The aim is to find the pressure that brings the mean nearest-neighbour distance of Cu2WSe2S2 (Fmm2) to 2.2930 Å, with a tolerance of 0.0010 Å. Runs were done with PBE+D3(BJ) in VASP 6.6.1. Calculations can be carried out at 0, 2, 4 and 6 GPa only.

Starting at 0 GPa, the result is 2.2957 Å. The value so far is too high. Since pressure usually brings the atoms closer together, the next run uses 2 GPa, which gives 2.2895 Å. No setting was found that meets the tolerance. The target of 2.2930 Å lies between the results for the neighbouring settings 0 GPa and 2 GPa, but neither result falls within tolerance. The closest is 0 GPa, with 2.2957 Å. A straight line between the two results reaches the target at about 0.9 GPa.